### Which of the films with (111) faces has the wanted ionisation energy

Search among 15 films with (111) faces for one with an ionisation energy of 5.31 eV, with a tolerance of 0.20 eV. The ionisation energy of each candidate is calculated in turn, with r2SCAN in the unnamed plane-wave code.

The table below collects the band gap of each candidate, known from previous calculations.

```json
[
  {"candidate": "Ge3H(111)", "crystal structure": "–", "film": "10 Å, H-capped, H at the surface", "band gap (eV)": 0.78},
  {"candidate": "CdF2(111)", "crystal structure": "fluorite", "film": "19.0 Å", "band gap (eV)": 3.89},
  {"candidate": "Cs2SnCl6(111)", "crystal structure": "Fm-3m", "film": "6.2 Å", "band gap (eV)": 3.51},
  {"candidate": "Cs2TeCl6(111)", "crystal structure": "Fm-3m", "film": "18.1 Å", "band gap (eV)": 2.94},
  {"candidate": "Cu2O(111)", "crystal structure": "Pn-3m", "film": "4.9 Å", "band gap (eV)": 0.97},
  {"candidate": "Ge3F(111)", "crystal structure": "–", "film": "10 Å, H-capped, F at the surface", "band gap (eV)": 0.54},
  {"candidate": "Ca3Br2F4(111)", "crystal structure": "–", "film": "9 Å, Br at the surface", "band gap (eV)": 4.83},
  {"candidate": "Li2Se(111)", "crystal structure": "antifluorite", "film": "17.4 Å", "band gap (eV)": 3.68},
  {"candidate": "CaF2(111)", "crystal structure": "fluorite", "film": "12.6 Å", "band gap (eV)": 7.61},
  {"candidate": "Ca3Cl2F4(111)", "crystal structure": "–", "film": "9 Å, Cl at the surface", "band gap (eV)": 6.18},
  {"candidate": "SrF2(111)", "crystal structure": "fluorite", "film": "10.2 Å", "band gap (eV)": 7.21},
  {"candidate": "C(111)", "crystal structure": "diamond", "film": "4.1 Å, H-capped", "band gap (eV)": 3.49},
  {"candidate": "Cd3Cl2F4(111)", "crystal structure": "–", "film": "10 Å, Cl at the surface", "band gap (eV)": 3.56},
  {"candidate": "YB6(111)", "crystal structure": "Pm-3m", "film": "4.7 Å", "band gap (eV)": 0.23},
  {"candidate": "Cd3H2F4(111)", "crystal structure": "–", "film": "10 Å, H at the surface", "band gap (eV)": 2.73}
]
```

Within films with (111) faces, earlier results mostly pair a larger band gap with a higher ionisation energy. The selection follows this.

A first calculation on CdF2(111) returns 8.59 eV. With the value too high, YB6(111) comes next for its smaller band gap of 0.23 eV, and it gives 4.55 eV. The linear estimate from the last two results is a band gap of about 0.92 eV. Of the crystals left, Cu2O(111), at 0.97 eV, is nearest, and it gives 5.25 eV. This is the crystal we were looking for, so the search stops here.